We ask at which pressure the mean nearest-neighbour distance of MgBi2O5 (Cmcm) reaches 2.1095 Å within 0.0030 Å, and answer this with PBEsol calculations in VASP. We compute this quantity only at 0, 3, 6 and 9 GPa.

At 0 GPa, the calculation yields 2.1311 Å.
Because pressure usually brings the atoms closer together and the present value is too high, we choose 3 GPa as the next setting. It gives 2.1101 Å.
This result lies within the tolerance, and the search ends.